At which biaxial strain in the (10-10) plane does the density of ZnS (P6_3mc) reach 4.21 g/cm³, within 0.01 g/cm³? Calculations with PET-MAD-S 1.6 in UPET answer this. Calculations are available only at -1.6, -0.8, 0, +0.8 and +1.6 %.

At 0 %, the first result is 4.13 g/cm³. The last result was too low. In general, stretching a crystal usually lowers its density. This led to -1.6 % as the next setting, with a result of 4.21 g/cm³. This is within the tolerance, and the search ended.